## Search among crystals of space group Pmm2 for a given Debye temperature

Goal: which of 15 crystals of space group Pmm2 has a Debye temperature of 172 K, within 20 K? Debye temperature calculated one candidate at a time, with PET-MAD-S 1.6 in UPET. Known mean atomic mass for each candidate:

| candidate | mean atomic mass (u) |
|---|---|
| Cd2Hg2SeS3 | 100 |
| ZnHgTeSe | 118 |
| GaCuSeS | 61 |
| AlGaBiN | 80 |
| Ba2Li2AsP | 66 |
| Al3InSb2As2 | 74 |
| InCuSeS | 72 |
| Nb4CN3 | 53 |
| ScCuSeS | 55 |
| TiMoN2 | 43 |
| ZrHfNb2N4 | 64 |
| Hf2WMoSi4 | 94 |
| GaBAsP | 47 |
| PtIrW2 | 189 |
| TlCuSeS | 95 |

We pick using a trend seen before in crystals of space group Pmm2. Those with a higher mean atomic mass mostly have a lower Debye temperature. The trend is not assumed beyond crystals of space group Pmm2. Started with InCuSeS. Got 244 K. Too high. Next comes Hf2WMoSi4, whose mean atomic mass is higher at 94 u. Its result is 370 K. Result for Hf2WMoSi4 went the wrong way. Mean atomic mass alone does not decide it. Continuing. Over target, so higher mean atomic mass next. Candidate ZnHgTeSe, mean atomic mass 118 u. Result: 175 K. So this crystal meets the target of 172 K. Search finished after three runs.